Using PBEsol in VASP, we calculate the formation energy of 14 crystals of four elements one by one until a value of -0.853 eV/atom, within 0.050 eV/atom, is found.

The table below lists the mean nearest-neighbour distance of the candidates, as obtained in earlier calculations.

```
candidate            mean nearest-neighbour distance (Å)
CuPb2TeO6 (I4/m)                                  2.0944
CaMgPb2P4 (P222_1)                                2.6160
LaLu2YB16 (Pm)                                    1.8908
Co2NiCuPt2 (Pmn2_1)                               2.5387
Na2Zn2CS (P4mm)                                   2.3951
ZrSi3Ge2N8 (Pm)                                   1.7781
SrNiCO2 (P4/mmm)                                  2.0519
TiTaAl3Co3 (R-3m)                                 2.6274
Ti4Co7Si3Ge3 (R3m)                                2.3741
HfTi3V2N6 (Pmm2)                                  2.0773
In3Sn4SbSe10 (Pm)                                 2.7569
Rb4NiPtH4 (P4/mmm)                                2.1372
Mg2Cd2HgS5 (R3m)                                  2.4854
SiGeS2O2 (C2)                                     1.8561
```

Among crystals of four elements, a larger mean nearest-neighbour distance has mostly gone together with a higher formation energy in earlier results, and the choice of candidates is guided by this.

Starting with SrNiCO2, we obtain a formation energy of -0.599 eV/atom.

This is too high, so a crystal with a smaller mean nearest-neighbour distance comes next: LaLu2YB16, whose mean nearest-neighbour distance is 1.8908 Å. It gives -0.588 eV/atom.

With LaLu2YB16, the value moves away from the target rather than toward it, showing that the mean nearest-neighbour distance is not the only factor. The search goes on. Since the result is too high, the next candidate should have a smaller mean nearest-neighbour distance. We choose ZrSi3Ge2N8, with 1.7781 Å, and obtain -0.868 eV/atom.

With this result, the crystal sought has been found, after three runs in total.